Which of 13 crystals of three elements had a band gap of 3.1 eV, within 0.2 eV? To find out, we calculated the band gap of one candidate at a time, using mBJ in VASP. All structures had been relaxed with PBE before we ran the calculations described here. The table below lists the mean atomic mass of each candidate, which was already known before the search.

| candidate | structure | mean atomic mass (u) |
|---|---|---|
| TaSbO5 | Cc | 54.7 |
| Cd2SeS | P-4m2 | 84.0 |
| Na3HfF8 | Cmcm | 33.3 |
| Zn2As2O7 | C2/m | 35.7 |
| RuSbAs | Pmn2_1 | 99.3 |
| AlInAs2 | P-4m2 | 72.9 |
| In4SbAs3 | Amm2 | 100.7 |
| Cd2HgO3 | Cm | 78.9 |
| CdSnO3 | Pnma | 55.8 |
| Na2WO4 | spinel | 42.0 |
| NaScF4 | R-3m | 24.0 |
| MgCdTe2 | R3m | 98.0 |
| ScAlO3 | C2/m | 24.0 |

We used a trend seen in earlier results for crystals of three elements: those with a higher mean atomic mass mostly had a smaller band gap. This guided which candidate we picked.

As the first candidate we took AlInAs2. The result was 1.3 eV. Too low. We moved to a crystal with a lower mean atomic mass and chose TaSbO5, at 54.7 u. Its result was 3.2 eV. That was close enough, and we had found the crystal we were after.